The goal is a density of 7.61 g/cm³ for NbAs (I4_1md), within 0.02 g/cm³. We look for the biaxial strain in the (100) plane that gives it. The runs use PBE in ABINIT 10.8.3. Nothing between the listed points is computed. The available settings are -3, -1.5, 0, +1.5 and +3 %.

The search begins at 0 %, which gives 7.86 g/cm³. The value came out too high. What we know is that stretching a crystal usually lowers its density. So +1.5 % is the sensible next step. It gives 7.74 g/cm³.

From a straight line through the last two runs, the target sits at roughly +3.1 %. Running at +3 %, the closest option, gives 7.61 g/cm³. That is close enough to the target. The search took three runs.